### Screening crystals that contain phosphorus for a target shear modulus

Out of 15 crystals that contain phosphorus, one is sought whose shear modulus equals 53.28 GPa within 2.00 GPa. The shear modulus is computed candidate by candidate with SevenNet-l3i5 in SevenNet 0.13.0.

Previous calculations have determined the volume per atom of all candidates. The table gives these results.

```
candidate            volume per atom (Å³)
Al2Ga4P3N3 (P3m1)                   15.79
HfTiSbP (P3m1)                      19.48
Y2AsPO8 (I-4m2)                     13.01
Na4Zn4Sb2AsP (I4mm)                 22.44
GaB2SbP2 (P3m1)                     16.41
GaIn2As2P (Cm)                      26.55
AlInSbP (P-4m2)                     28.19
Al3GaSb2P2 (P-4m2)                  24.86
Mo3AsP2 (R32)                       15.24
Al3SbAsP (Cm)                       24.84
CdGeAsP (R3m)                       25.66
GaInP2 (R3m)                        23.57
Al8SbAs3P4 (R3m)                    22.82
BaSrHgP2 (Cmc2_1)                   29.06
In8As3P5 (Pm)                       27.64
```

Earlier results for crystals that contain phosphorus show that the volume per atom and the shear modulus mostly move in opposite directions. This trend guides the choice of candidates.

First, Al3SbAsP is examined. Its shear modulus is 28.96 GPa.

This result is too low. A crystal with a smaller volume per atom is taken next. This is GaB2SbP2, with a volume per atom of 16.41 Å³, and it gives 54.98 GPa.

This crystal is therefore the one sought, and the search ends.